## Selecting from crystals that contain tantalum by Young's modulus

The target is a Young's modulus of 154 GPa, within 10 GPa, among 10 crystals that contain tantalum. Each candidate is calculated separately with MACE-MPA-0 in MACE 0.3.16. Earlier calculations supply the following values of volume per atom:

| candidate | structure | volume per atom (Å³) |
|---|---|---|
| Ta2Al5Ru | P4/mmm | 15.6 |
| Hf2TiTaSi4 | Pmmm | 16.4 |
| Ta3NbP4 | C2 | 15.5 |
| Ta6WB7 | C2/m | 12.0 |
| TaGaO4 | I4_1/amd | 11.3 |
| TaNb3C4 | C2/m | 11.4 |
| TaNbAl12Mo2 | Pmmm | 15.0 |
| Ti7TaC4 | R3m | 13.3 |
| Ta2Mo2Si5Ge3 | Amm2 | 14.6 |
| TaCrMo2N4 | P3m1 | 10.0 |

For crystals that contain tantalum, earlier results link a larger volume per atom to lower values of Young's modulus in most cases, which guides the choice of candidate. Calculated first, Ta3NbP4 gives 317 GPa. This is more than the target, which points toward a larger volume per atom. Hf2TiTaSi4, with 16.4 Å³, gives 122 GPa. The last two results, joined by a straight line, suggest a volume per atom of about 16.3 Å³. Among the rest, Ta2Al5Ru (15.6 Å³) is nearest. It gives 159 GPa. The search therefore ends here with the crystal sought.